Finding the biaxial strain in the (0001) plane at which TaWSe4 (P-3m1) has the desired mean nearest-neighbour distance

Calculations with rev-vdW-DF2, run in VASP, are used to find the biaxial strain in the (0001) plane that gives TaWSe4 (P-3m1) a mean nearest-neighbour distance of 2.5724 Å within 0.0005 Å. The runs are restricted to the settings -0.5, 0, +0.5 and +1 %. Intermediate values cannot be computed.

The search begins at +0.5 %, with a result of 2.5791 Å. As stretching a crystal usually moves its atoms apart, and the present result is too high, the setting 0 % lies on the appropriate side. Its run gives 2.5753 Å. The last two runs, joined by a straight line, point to about −0.38 %. At −0.5 %, the nearest setting available, the result is 2.5722 Å. Since this is within the tolerance, the search is closed, having taken three runs in total.